How the biaxial strain in the (0001) plane controls the Fermi velocity of TiSe2 (CdI2 type)

Using PBE+D3(BJ) in VASP, we look for the biaxial strain in the (0001) plane that brings the Fermi velocity of TiSe2 (CdI2 type) to 4.357 ×10⁵ m/s, within 0.020 ×10⁵ m/s. Now, runs can be done at -2.4, -1.6, -0.8 and 0 %, but not at any other setting.

The first run is at 0 %, and it comes out at 4.198 ×10⁵ m/s.

An extreme setting was tried first, and its value is too low. The search therefore moves to the remaining side, starting with -0.8 %, which yields 4.361 ×10⁵ m/s. This lands close enough to 4.357 ×10⁵ m/s, so we are done after two runs.